### Screening crystals of four elements for a given volume per atom

The question is which of 16 crystals of four elements has a volume per atom within 0.80 Å³ of 14.21 Å³. PET-MAD-S 1.6 calculations in UPET are done for one candidate at a time. The mean atomic mass of each candidate is already known and is listed below.

```
candidate           mean atomic mass (u)
AlBSbAs (Cm)                          59
Al4InAs3P2 (R3m)                      51
Hf2Sn2SeS7 (P1)                       75
ScGeSbTe4 (I-4m2)                    107
Ba2ZrHfTe6 (P-3m1)                   131
ScZnGaO4 (R3m)                        35
Ga3SbAsP (Imm2)                       73
YSc2Ga2N5 (I4mm)                      39
InGeSbS4 (I-4m2)                      62
Ti6V3WSi6 (P312)                      50
Hf4TeSe2S5 (Cm)                       97
KYPt2P2 (Pmm2)                        97
Sc3Al2InN6 (P4mm)                     32
TiWGeC (R3m)                          79
Zr2HfTiO8 (Cmmm)                      45
Zn5HgTe3S3 (P3m1)                     84
```

The choice was guided by earlier results for crystals of four elements, in which a higher mean atomic mass mostly comes with a larger volume per atom.

The first calculation is for Al4InAs3P2 and gives 22.96 Å³. Since the value is too high, the next candidate should have a lower mean atomic mass. ScZnGaO4 (35 u) is chosen and gives 11.27 Å³. From the last two results, a linear estimate gives roughly 39 u for the mean atomic mass. The candidate left that comes nearest is YSc2Ga2N5 (39 u). It gives 11.59 Å³. The value is under the target. Next is Ti6V3WSi6, whose mean atomic mass is higher, at 50 u. The result is 14.49 Å³. Ti6V3WSi6 gives 14.49 Å³ and meets the target after four runs.